**Finding the biaxial strain in the (001) plane that gives NaInI2O6 (Pc) a chosen in-plane stress**

Our aim is an in-plane stress of -1.038 GPa for NaInI2O6 (Pc), within 0.100 GPa, by choosing the biaxial strain in the (001) plane. We find the right setting through PBEsol calculations done with VASP 6.6.1. Calculations can be run only at the settings -1.5, -0.75, +0.75 and +1.5 %.

The first run, at +1.5 %, gives 0.953 GPa. The result is too high. Physics helps with the next choice here: more stretching needs more tensile stress. Following this, we move to +0.75 %, which gives 0.483 GPa.

Fitting a straight line to the last two points, we expect the target at roughly -1.68 %. The closest available choice, -1.5 %, yields -1.088 GPa. Since this falls within the tolerance, the search ends after three runs.